At which biaxial strain in the (0001) plane does the volume per atom of AlGaCu2O4 (P-3m1) reach 10.63 Å³, within 0.04 Å³? We answer this with PBE calculations in CP2K 2026.2. Calculations are available only at -3, -2, -1 and 0 %.

We start at −3 % and obtain 10.38 Å³. The value obtained so far is too low. It is known that stretching a crystal usually gives it more volume, so the search moves to −2 % and obtains 10.56 Å³.

Right direction, insufficient step: we continue to −1 % and obtain 10.74 Å³. The search ends without a matching setting. Adjacent settings −2 % and −1 % bracket the target of 10.63 Å³, yet both miss the tolerance. The nearer result belongs to −2 % (10.56 Å³), and interpolation gives an estimate of about −1.6 %.